# Screening crystals of three elements by Debye temperature

The Debye temperature should be 273.04 K, within 10.00 K. Candidates: 9 crystals of three elements, calculated in turn with PET-OMat-S in UPET 0.3.1.

Each candidate's mean atomic mass is known in advance, as follows:

<table>
<tr><th>candidate</th><th>structure</th><th>mean atomic mass (u)</th></tr>
<tr><td>MnPtGe</td><td>P6_3/mmc</td><td>107.5</td></tr>
<tr><td>Rb3SbSe4</td><td>I-42m</td><td>86.8</td></tr>
<tr><td>Mn2Co2N</td><td>Cmmm</td><td>48.3</td></tr>
<tr><td>Si14GePb</td><td>P-4m2</td><td>42.1</td></tr>
<tr><td>AlGa2Bi3</td><td>P6_3mc</td><td>132.2</td></tr>
<tr><td>Fe2CoPd2</td><td>I4mm</td><td>76.7</td></tr>
<tr><td>Mn3PdN</td><td>Pm-3m</td><td>57.0</td></tr>
<tr><td>In2AsP</td><td>Pmn2_1</td><td>83.9</td></tr>
<tr><td>CoPdSn2</td><td>P-3m1</td><td>100.7</td></tr>
</table>

Among crystals of three elements, a higher mean atomic mass has mostly gone with a lower Debye temperature in earlier results. The search uses this to pick candidates.

The first candidate is MnPtGe. Its Debye temperature comes out as 219.42 K. Too low, so a crystal with a lower mean atomic mass is next: CoPdSn2 (mean atomic mass 100.7 u). It gives 273.64 K. This crystal is the one that was looked for, and the search ends.